This section concerns the share of Hf replaced by Zr needed for the volume per atom of Hf3N4 (Fd-3m) to reach 13.22 Å³, within a tolerance of 0.02 Å³. I ran PET-MAD-S 1.6 calculations in UPET at successive settings. Calculations can be carried out only at the following settings: 0, 33.3, 66.7, 83.3 and 100 %.

My first run used 0 % and gave a value of 13.08 Å³. My first run, at an end of the range of settings, fell short of the target. With every remaining setting on one side of it, I continued with 66.7 % and obtained 13.37 Å³. From a linear estimate through the last two points, the target should lie at roughly 32 %. I chose 33.3 % as the nearest available setting, which gave 13.21 Å³. With 13.21 Å³ at 33.3 %, the target of 13.22 Å³ is met after three runs in total.

For reference, I give every run in the following table, in the order in which it was performed.

\begin{tabular}{lr}
\hline
share replaced (\%) & volume per atom (Å³) \\
\hline
0 & 13.08 \\
66.7 & 13.37 \\
33.3 & 13.21 \\
\hline
\end{tabular}